# Finding the share of Sb replaced by P that gives Al5Sb4As (Cm) a target density

The task is to find the share of Sb replaced by P that gives Al5Sb4As (Cm) a density of 3.7 g/cm³, to within 0.1 g/cm³. The runs use AM05 in VASP. Calculations are available only at the following settings: 0, 37.5, 62.5, 75 and 100 %.

Starting at 75 %, the run gives 3.1 g/cm³. The value is below the target, but the direction is not yet known, so we try 100 %. This gives 2.6 g/cm³. From the last two runs, a linear estimate gives about 45 %. The closest available setting, 37.5 %, yields 3.7 g/cm³. The result is close enough to the target of 3.7 g/cm³, and the search stops here.

The following table summarises each of these runs in the order in which they were made.

| share replaced (%) | density (g/cm³) |
|---|---|
| 75 | 3.1 |
| 100 | 2.6 |
| 37.5 | 3.7 |